We search 14 crystals of space group Pmmn for a formation energy of -0.539 eV/atom, within 0.080 eV/atom. Each candidate is calculated in turn with PBEsol in Quantum ESPRESSO. The following table gives the mean nearest-neighbour distance of every candidate. The values come from earlier calculations.

| candidate | mean nearest-neighbour distance (Å) |
|---|---|
| NiSi | 2.3335 |
| PtRu5 | 2.6152 |
| SrFe2S2O | 2.1201 |
| Nb2CN | 2.1820 |
| Zr2CN | 2.2900 |
| BaSrO4 | 1.8599 |
| MgZnO2 | 2.1061 |
| Ni3Ru | 2.4875 |
| Fe2PbS2O | 2.0858 |
| NiPt | 2.5097 |
| ZrTiN2 | 2.1481 |
| HfTiO4 | 1.9776 |
| Ta2Se5 | 2.3798 |
| ZrTiSi2 | 2.6040 |

The choice is guided by earlier results for crystals of space group Pmmn. In these, the formation energy is mostly higher where the mean nearest-neighbour distance is larger.

1. BaSrO4 is calculated first. The formation energy is -1.966 eV/atom.
2. To bring the value up, a crystal with a larger mean nearest-neighbour distance is chosen. This is Nb2CN (2.1820 Å), which gives -0.938 eV/atom.
3. From a straight line through the last two points, the target lies near a mean nearest-neighbour distance of 2.3070 Å. We take Zr2CN, at 2.2900 Å, and get -1.500 eV/atom.
4. Zr2CN did not follow the expected trend. Its result moved away from the target, so the mean nearest-neighbour distance does not explain everything. The search continues. To bring the value up, a crystal with a larger mean nearest-neighbour distance is chosen. This is Ni3Ru (2.4875 Å), which gives 0.116 eV/atom.
5. Linear estimate: a mean nearest-neighbour distance of about 2.4074 Å. Nearest candidate left: Ta2Se5, with 2.3798 Å. Result: -0.371 eV/atom.
6. A linear estimate from the last two results gives a mean nearest-neighbour distance of about 2.3426 Å. The closest remaining candidate is NiSi (2.3335 Å), which gives -0.531 eV/atom.

This is the crystal sought. The search ends after six runs.